Target volume per atom of HfTi3Si6Ge2 (P2) and the corresponding pressure

The aim is to establish, by PET-OMAD-S calculations in UPET, the pressure at which the volume per atom of HfTi3Si6Ge2 (P2) equals 14.55 Å³ to within 0.07 Å³. The settings that can be calculated are 0, 3, 6 and 12 GPa. Values in between cannot be run.

A first calculation at 12 GPa yields 13.64 Å³. With the current result too low, the search moves to 3 GPa, because pressure lowers the volume per atom. The new value is 14.42 Å³.

Moving the right way, but not far enough: the search continued to 0 GPa, giving 14.75 Å³. No setting meets the tolerance. The target of 14.55 Å³ lies between the results for 0 GPa and 3 GPa, which are neighbouring settings, but neither is close enough. The nearer is 3 GPa, at 14.42 Å³. A straight line between the two results reaches the target at about 1.8 GPa.